It is asked at which shear strain between [001] and [110] the mean nearest-neighbour distance of MoSO (half-Heusler) reaches 2.41 Å, within 0.01 Å. The question is answered by calculations with PET-OMat-S in UPET 0.3.1. The settings open to calculation are restricted to 0, +1.8, +3.6 and +5.4 %.

The search is begun at +3.6 %, where 2.37 Å is obtained.

This value is too low. Since a single run does not show in which direction to proceed, a second run is made at +5.4 %. It gives 2.36 Å.

This step proved to be in the wrong direction. The next calculation, on the opposite side at 0 %, gives 2.41 Å.

This value lies within the tolerance of the target, so the search is concluded after three runs.